At which biaxial strain in the (010) plane does CuSbSe2 (Pnma) attain a minimum direct gap of 0.628 eV, within 0.007 eV? PBE calculations in VASP 6.6.1 address this. Runs are available at -3, -2, -1 and 0 % and at no intermediate values.

A first calculation at -3 % returns 0.491 eV. Here the first setting, taken from one end of the range, gave too low a result. Consequently, the search moves to -1 %, which gives 0.590 eV.

From a straight line through the two latest results, the target lies near -0.2 %. We use 0 %, the closest setting, and obtain 0.631 eV. Since this matches the target of 0.628 eV within the tolerance, no further runs are needed.